The aim is to find the biaxial strain in the (10-10) plane at which the maximum zone-centre phonon frequency without LO shift of AlInSbAs (P3m1) reaches 305.00 cm⁻¹, within 0.70 cm⁻¹. This is determined by calculations with SevenNet-0 in SevenNet. The runs are restricted to the settings -0.75, 0, +0.75 and +1.5 %.

At +1.5 %, the first calculation yielded 291.32 cm⁻¹.

The first run was made at the extreme end of the available settings, and its result was too low. Only settings on one side therefore remain, and 0 % was taken next. It gave 301.13 cm⁻¹.

A straight line through the last two runs reaches the target at about -0.59 %. The nearest available setting, -0.75 %, gave 305.31 cm⁻¹.

The target of 305.00 cm⁻¹ is thereby met within the tolerance, and the search was stopped.